On the share of Cu replaced by Ni required for a prescribed density of states near the Fermi level of AlCu3 (Fm-3m)

The target is a density of states near the Fermi level of 0.832 states/eV per atom for AlCu3 (Fm-3m), within 0.030 states/eV per atom. The corresponding share of Cu replaced by Ni is located by a sequence of PBE calculations in the unnamed plane-wave code. Runs can be performed at 0, 16.7, 41.7, 91.7 and 100 % and at no other settings.

At 16.7 %, the first calculation yields 0.376 states/eV per atom.
The value falls short of the target. Since one run does not indicate the direction of change, a second calculation is made at 0 %. It gives 0.298 states/eV per atom.
As the previous step increased the distance from the target, the next run is made at 41.7 %, on the opposite side, with the result 0.443 states/eV per atom.
The last step was in the correct direction but too small. A further step to 91.7 % yields 0.840 states/eV per atom.
The target, 0.832 states/eV per atom, is thus reached within the tolerance after four runs.